### Searching crystals that contain nitrogen for a wanted formation energy

Using PET-OMat-S+D3(BJ) in UPET, we calculate the formation energy of 9 crystals that contain nitrogen one at a time until one comes to -1.13 eV/atom, within 0.05 eV/atom.

Before starting, we gather the mean nearest-neighbour distances of the candidates from earlier calculations, as shown in the table below.

| candidate | structure | mean nearest-neighbour distance (Å) |
|---|---|---|
| H2C9S2I2N2 | P-1 | 1.426 |
| Y2ScInN4 | Cmme | 2.333 |
| In2BN3 | Cmc2_1 | 1.783 |
| Sc5AlGaN7 | Cm | 2.157 |
| YSc2Al3N6 | Cm | 2.082 |
| Al2GaInN4 | P4/mmm | 2.042 |
| ScAl2GaIn2N6 | Cm | 1.966 |
| AlInAsN3 | P2_1 | 1.913 |
| ScGaN2 | R-3m | 2.170 |

Previous results for crystals that contain nitrogen point to a simple trend, in which those with a larger mean nearest-neighbour distance mostly have a lower formation energy. The choice of candidates follows this trend.

H2C9S2I2N2 goes first, with a formation energy of 0.12 eV/atom.

Too high, so we move to a larger mean nearest-neighbour distance and try AlInAsN3 (1.913 Å). Its result is -0.25 eV/atom.

The value is too high. Y2ScInN4 has a larger mean nearest-neighbour distance, namely 2.333 Å, so it comes next, giving -1.42 eV/atom.

The straight line through the last two results meets the target at a mean nearest-neighbour distance of about 2.229 Å, so ScGaN2, with 2.170 Å, comes next. It gives -1.13 eV/atom.

So this is the crystal in question, and no further candidates need to be checked.